Calculations with PBEsol, performed in GPAW, are used to locate the biaxial strain in the (001) plane at which K2GeAs2 (Ibam) has a mean nearest-neighbour distance of 2.839 Å, within 0.002 Å. Within this study, a crystal can be computed at 0, +1, +2 and +3 % only.

Starting at 0 % gives a value of 2.821 Å. It is well established that stretching a crystal usually moves its atoms apart. As the current result was too low, the setting +2 % was the sensible next choice, and it returned 2.856 Å. A straight line through the last two runs reaches the target at about +1.0 %. The nearest available setting is +1 %, which gives 2.839 Å. With this result inside the tolerance, the search is complete after three runs.